Among 10 crystals that contain oxygen, a crystal with a minimum direct gap of 3.313 eV (tolerance 0.200 eV) was sought. Each candidate was calculated in turn with r2SCAN+D3(BJ) in GPAW. All calculations used structures previously relaxed at the PBE level. The mean atomic mass of each candidate was already known and is listed below.

| candidate | structure | mean atomic mass (u) |
|---|---|---|
| Al2O3 | R-3c | 20 |
| ZnO | wurtzite | 41 |
| SiO2 | P3_221 | 20 |
| NaLiO | half-Heusler | 15 |
| ZnO | zinc blende | 41 |
| AlGaIn2O6 | P-6m2 | 42 |
| MgZnO2 | R-3m | 30 |
| ZnGa4CdO8 | C2/m | 42 |
| NaLi7O4 | P-43m | 11 |
| LaAgO2 | R-3m | 70 |

The choice was guided by earlier results for crystals that contain oxygen, among which a higher mean atomic mass mostly went with a smaller minimum direct gap.

1. A first calculation for ZnGa4CdO8 returned 1.276 eV.
2. With the result too low, the search moved to a lower mean atomic mass: MgZnO2 (30 u), which gave 3.449 eV.

The requirement was met, and no further crystals were examined.